### Finding a crystal with a target ionisation energy among films that contain germanium

Here the search is over 12 films that contain germanium for an ionisation energy of 5.89 eV, allowing 0.10 eV. The calculations are done one at a time with PBEsol in GPAW. The mean nearest-neighbour distance values below come from earlier calculations, one for each candidate.

```
candidate,crystal structure,film,mean nearest-neighbour distance (Å)
GeO2(110),rutile,6.3 Å,1.83
Ge2SnSe2S(11-20),P3m1,4.0 Å,2.53
Ge2SnTe2Se(11-20),P3m1,8.3 Å,2.71
GeTe(100),–,"12 Å, Ge at the surface",2.75
Ge4Br(0001),–,"13 Å, H-capped, Br at the surface",2.40
Ge2SeS(010),Cm,7.7 Å,2.48
Ge2TeS(010),Cm,11.9 Å,2.54
Si2Ge5C(11-20),P3m1,3.8 Å,2.19
Si2GeC(100),Pmn2_1,6.6 Å,1.98
MgGeO3(0001),R-3,18.3 Å,1.91
In2Ge2O7(110),C2/m,5.2 Å,1.84
Ge5Te3S2(010),Cm,4.0 Å,2.53
```

To choose the next candidate, it helps that for films that contain germanium a larger mean nearest-neighbour distance has mostly gone with a lower ionisation energy in earlier results.

First up is In2Ge2O7(110), and its ionisation energy is 7.47 eV. This is too high. Going to a larger mean nearest-neighbour distance leads to Ge4Br(0001), at 2.40 Å, which gives 5.36 eV. Drawing a straight line through the last two points, the target corresponds to a mean nearest-neighbour distance near 2.26 Å. The nearest remaining crystal is Si2Ge5C(11-20) (2.19 Å), which gives 4.96 eV. The result for Si2Ge5C(11-20) moved away from the target, against the rule of thumb, so the mean nearest-neighbour distance is not the only thing that matters here. Since the result is too low, I moved to a crystal with a smaller mean nearest-neighbour distance, namely MgGeO3(0001) (1.91 Å), which gives 5.84 eV. With this result the crystal counts as a match for 5.89 eV, and no further candidates need to be checked.